Selecting among crystals that contain arsenic by band gap

Among 15 crystals that contain arsenic, the search looks for one with a band gap of 0.201 eV, within 0.050 eV. Each candidate is calculated separately with WC in FLEUR. A prior relaxation with PBE provided the crystal structures for these calculations. For all candidates, the mean atomic mass is known beforehand:

```
candidate        structure  mean atomic mass (u)
Al2BAs2P              Imm2                    41
GaInAsP         I2_12_12_1                    73
Al4SbAs2P             Amm2                    51
Hg3As2               Pn-3m                   150
In3As2P               Imm2                    88
ZnSnAs2               P3m1                    83
LiZnAs        half-Heusler                    49
Al2SbAs              P-4m2                    63
Al4AsP3               Amm2                    34
Al2AsP                 R3m                    40
InAs              wurtzite                    95
KAs4IO6             P6/mmm                    47
Al2Ga2SbAs2P          Amm2                    62
InBAsP                P3m1                    58
AlGa3As2N2            P3m1                    52
```

In crystals that contain arsenic, the band gap is mostly smaller when the mean atomic mass is higher, as earlier results show. The search uses this trend to pick candidates. The search starts with Al4AsP3, which gives 1.227 eV. With the value too high, ZnSnAs2 follows, with a higher mean atomic mass of 83 u. It yields 0.000 eV. From the last two results, a linear estimate puts the target at about 75 u in mean atomic mass. Among those left, GaInAsP is nearest at 73 u, and its result is 0.181 eV. This crystal meets the target of 0.201 eV, found after three runs.